**On the dependence of the band gap of MgTe (zinc blende) on uniaxial strain along z**

For MgTe (zinc blende), we seek the uniaxial strain along z that brings the band gap to 2.32 eV, allowing a deviation of 0.01 eV. The values come from unnamed-code calculations with PBEsol. Calculations are available at -3, -2.5, -2, -1.5, -1, -0.5, 0, +0.5, +1, +1.5, +2, +2.5 and +3 % and at no other settings.

We begin at 0 %, where the calculation yields 2.35 eV. With only one value, and that one above the target, the direction of the next step is not yet known. A run at -1 % is therefore added, giving 2.37 eV. Fitting a straight line to the last two runs gives an estimate of about +1.50 % for the target. With +1.5 % as the nearest available setting, the result is 2.27 eV.

The runs at 0 % and +1.5 % fall on either side of the target. Accordingly, the next run is placed at +1 %, and it yields 2.29 eV. At +0.5 %, between 0 % and +1 %, whose results enclose the target, the calculation gives 2.32 eV. With this result inside the tolerance, the search stops here, having taken five runs.